### Selecting from crystals of space group Pm by effective electron mass

Which of 10 crystals of space group Pm has an effective electron mass of 0.13 mₑ, within 0.02 mₑ? The effective electron mass is calculated with r2SCAN in GPAW, one candidate at a time. The structures used here were relaxed with PBEsol in advance.

The band gap of each candidate, known from earlier calculations:

```
candidate      band gap (eV)
YBiH2O4                 3.07
AlGa2InSb4              0.69
AlGa2InP4               1.65
Al2GaBN4                4.32
Al2Ga2InAs3P2           1.25
Al2GaInSb2As2           0.54
AlGa3SbAs2P             0.80
Y2GaBN4                 2.15
Al4GaIn5As6P4           1.09
LaYH2O4                 4.49
```

Guide for crystals of space group Pm, from earlier results: a larger band gap mostly comes with a larger effective electron mass.

LaYH2O4 is run first and yields 0.61 mₑ.

That is too high, so a crystal with a smaller band gap is next: AlGa2InP4, at 1.65 eV. It gives 0.19 mₑ.

A straight line through the last two results puts the target at a band gap of about 1.24 eV. Of those left, Al2Ga2InAs3P2 comes nearest (1.25 eV) and gives 0.12 mₑ.

The match to 0.13 mₑ identifies this crystal as the one sought. Three runs were made in all.